# Searching crystals that contain indium for a target density of states near the Fermi level

Looking among 11 crystals that contain indium for a density of states near the Fermi level of 0.276 states/eV per atom within 0.010 states/eV per atom. Density of states near the Fermi level is calculated for one candidate at a time, with PBE+D4 in CP2K. Relaxation of the structures was done earlier, with PBEsol. Mean atomic mass, already known, for each candidate:

\begin{tabular}{lrr}
\hline
candidate & structure & mean atomic mass (u) \\
\hline
In2AsN & P3m1 & 80 \\
InBSbN & R3m & 65 \\
InCu4 & P-6m2 & 74 \\
GaInSb2 & Cm & 107 \\
AlInTeC & R3m & 70 \\
In2SbN & R3m & 91 \\
Lu6ZnInC2 & P4/mmm & 125 \\
InAg4 & P-6m2 & 109 \\
GaIn2AsN2 & Imm2 & 67 \\
In5Te3S2 & I4/mmm & 102 \\
GaIn2As2N & Imm2 & 77 \\
\hline
\end{tabular}

The choice is guided by earlier results for crystals that contain indium: where the mean atomic mass is higher, the density of states near the Fermi level is mostly higher.

Run 1 is GaInSb2, with density of states near the Fermi level at 0.386 states/eV per atom.

To bring the result down, In2SbN was tried, having a lower mean atomic mass of 91 u. It gives 0.419 states/eV per atom.

Against the rule of thumb, In2SbN lies further from the target. Mean atomic mass is not the whole story. Continuing. To bring the result down, InCu4 was tried, having a lower mean atomic mass of 74 u. It gives 0.280 states/eV per atom.

That meets the target. The search ends with this crystal after three runs.